# Films with (11-20) faces that contain carbon: a search by work function

Our task is to find, among 12 films with (11-20) faces that contain carbon, a crystal whose work function is 3.310 eV, within 0.050 eV. We use PBEsol in VASP and calculate one candidate after another. The table below lists the mean nearest-neighbour distance for each candidate, taken from earlier calculations.

\begin{tabular}{lrrr}
\hline
candidate & crystal structure & film & mean nearest-neighbour distance (Å) \\
\hline
Si3C(11-20) & R3m & 4.9 Å & 1.98 \\
ZrNbC2(11-20) & R-3m & 4.8 Å & 2.18 \\
HfTiC(11-20) & R3m & 4.8 Å & 2.07 \\
Si13Sn2C5(11-20) & – & 8 Å, Sn at the surface & 2.02 \\
Nb2C(11-20) & CdI2 type & 4.7 Å & 2.09 \\
ScNbC2(11-20) & R-3m & 7.9 Å & 2.15 \\
TaSiC2(11-20) & P3m1 & 6.4 Å & 1.89 \\
ZrVC2(11-20) & R-3m & 9.3 Å & 2.05 \\
ZrHfCN(11-20) & R3m & 4.9 Å & 2.18 \\
GePb2C(11-20) & R3m & 6.1 Å & 2.19 \\
ZrSiC2(11-20) & P3m1 & 8.3 Å & 1.97 \\
WSiC2(11-20) & R3m & 9.3 Å & 1.90 \\
\hline
\end{tabular}

Earlier results tell us something useful about films with (11-20) faces that contain carbon: when the mean nearest-neighbour distance is larger, the work function is mostly smaller. This guides which candidate we pick. For ZrSiC2(11-20), the first one we try, the work function is 3.995 eV. The value is above the target. We move to a larger mean nearest-neighbour distance and pick Nb2C(11-20), with 2.09 Å, which gives 3.461 eV. With a straight line through the last two results, the target should be at a mean nearest-neighbour distance of about 2.12 Å. Nearest to that among the rest is ScNbC2(11-20), at 2.15 Å, which gives 3.825 eV. The value for ScNbC2(11-20) went the wrong way, even though its mean nearest-neighbour distance suggested otherwise. So the mean nearest-neighbour distance is not all that counts, and we continue. Since the result is too high, the next candidate should have a larger mean nearest-neighbour distance. We take GePb2C(11-20) (2.19 Å) and get 3.345 eV. This crystal matches the target of 3.310 eV, so we are done after four runs.